## Searching among crystals that contain beryllium for a wanted mean nearest-neighbour distance

The task is to find, among 13 crystals that contain beryllium, a crystal with a mean nearest-neighbour distance of 2.239 Å, give or take 0.010 Å. Calculations with vdW-DF-cx, carried out in SIESTA 5.4.2, are made for one candidate after another.

Each candidate's mean atomic mass, known beforehand, appears in the table that follows.

```
candidate	structure	mean atomic mass (u)
BeSiAs2	R3m	46.74
BeTe	wurtzite	68.31
MgBe2As2	P-3m1	38.43
Be2Si2As3P	Pm	41.24
BeSnS2	P4mm	47.96
MgBe3Te2S2	R3m	46.33
ZrBe5	P6/mmm	22.71
BeSiP2	R3m	24.76
BeHg4Te5	Imm2	144.94
Be3HgTe2S2	R3m	68.37
BeCdSeS	P3m1	58.11
Be2Si2AsP3	Pm	30.25
HfBe5	P6/mmm	37.26
```

The choice of candidates is guided by what earlier results show for crystals that contain beryllium, namely that those with a higher mean atomic mass mostly have a larger mean nearest-neighbour distance.

For the first candidate, Be2Si2AsP3, the mean nearest-neighbour distance is found to be 2.194 Å. That result is too low, so a crystal with a higher mean atomic mass comes next: Be2Si2As3P, whose mean atomic mass is 41.24 u. It gives 2.248 Å. This crystal is therefore the one the search was looking for.